Searching crystals that contain tellurium for a target effective electron mass

We search 11 crystals that contain tellurium for an effective electron mass of 0.466 mₑ, with a tolerance of 0.020 mₑ, calculating one candidate at a time with r2SCAN in VASP 6.6.1. The geometries come from an earlier relaxation with PBE+D3(BJ).

From previous calculations we already know the minimum direct gap of each candidate. These values are collected in the following table.

```
candidate           minimum direct gap (eV)
CdMoTeO6 (P-42_1m)                    3.493
In6Te3Se2S (Cm)                       0.412
WMoTe2Se2 (P3m1)                      1.276
In4Te2SeS (P3m1)                      0.607
Ga4TeSe2S (P3m1)                      0.976
TeO2 (Pbca)                           2.397
AlGa2InTe4 (P3m1)                     1.020
P2TeO8 (C2/m)                         1.470
GaInTeSe (R3m)                        0.761
BiSb3Te2Se4 (Pm)                      0.459
ZrTe2O8 (P-3m1)                       3.197
```

In earlier results for crystals that contain tellurium, crystals with a larger minimum direct gap have usually had a larger effective electron mass. The search makes use of this trend.

For In6Te3Se2S, the first candidate, the calculated effective electron mass is 0.082 mₑ.

To bring the value up, we pick a crystal with a larger minimum direct gap: WMoTe2Se2, at 1.276 eV. This gives 0.467 mₑ.

As this falls within the tolerance, the search ends with this crystal, after two runs in total.